The question here is at which pressure the lattice parameter c of TiNbGe4 (F222) reaches 8.740 Å, to within 0.010 Å. We answer it with PET-OMAD-S calculations in UPET. Runs were not possible at arbitrary settings. We could use 0, 5, 10 and 20 GPa and no others.

At 0 GPa, the starting point, the calculation yields 8.805 Å.

The result so far is too high. Since pressure usually shortens the lattice parameters, the next setting should lie on the side that corrects this, so we ran 10 GPa, which gave 8.674 Å.

Drawing a straight line through the last two results, we expect the target near 5.0 GPa. We take the closest setting we can, 5 GPa, and get 8.735 Å.

That is close enough to the target of 8.740 Å, and no further runs were needed. In total the search took three runs.